I wanted to find the share of Te replaced by S at which Cd4Te3Se (Amm2) has a volume per atom of 32.5 Å³ (tolerance 0.4 Å³), so I ran VASP 6.6.1 with PBEsol at several settings. The settings available to me are 0, 33.3, 66.7 and 100 %, and nothing in between.

I started at 66.7 % and got 27.9 Å³. The value was below the target. Since a single run doesn't show the direction, I made a second one at 100 %, which gave 25.6 Å³. A straight line through the last two runs reaches the target at about 0 %. The nearest setting I could use was 0 %, and it gave 32.7 Å³. Close enough to the target, so I stopped here.